The question: which of 9 films with (100) faces has a minimum direct gap of 4.033 eV, within 0.100 eV? We calculate the minimum direct gap with r2SCAN in the unnamed plane-wave code, one candidate at a time.

We start from known values. Earlier calculations give the following mean nearest-neighbour distances:

```
candidate         crystal structure    film  mean nearest-neighbour distance (Å)
SrCaTi2O6(100)                I-42m   8.2 Å                               1.9841
ZnCd2S3(100)                     C2  12.0 Å                               2.3835
TeO2(100)                P2_12_12_1   4.3 Å                               1.8886
Zn4BeTe2Se3(100)               Imm2   6.1 Å                               2.4071
CdSO4(100)                   Pmn2_1  13.0 Å                               1.6031
Ca2PtO4(100)                   Pbam   8.6 Å                               2.0869
Cd2SiSnP4(100)                  I-4   5.8 Å                               2.3614
Sc2O3(100)                     C2/m  16.9 Å                               2.0385
Na3VO4(100)                   I-42m   7.5 Å                               1.8879
```

The choice is guided by earlier results for films with (100) faces, in which those with a larger mean nearest-neighbour distance mostly have a smaller minimum direct gap.

1. First up is SrCaTi2O6(100), with a minimum direct gap of 2.855 eV.
2. The value is too low. Going to a smaller mean nearest-neighbour distance, the next candidate is CdSO4(100) at 1.6031 Å, giving 4.044 eV.

This is the crystal we were looking for, found after two runs.